## Lattice parameter b of NbSbO4 (Cmmm) and the pressure required for a given value

Which pressure gives NbSbO4 (Cmmm) a lattice parameter b of 7.071 Å, to a tolerance of 0.020 Å? Runs with PET-OMat-S in UPET settle the question. Results can be obtained at 0, 4, 8 and 12 GPa and at no other setting.

The initial run is made at 12 GPa and gives 6.987 Å. The search has so far produced a value that is too low. Because pressure usually shortens the lattice parameters, it proceeds to 4 GPa, where the result is 7.175 Å. A linear estimate from the last two results places the target near 8.4 GPa. The closest setting that can be used is 8 GPa, which yields 7.082 Å. This falls within the tolerance of the target, so the search ends.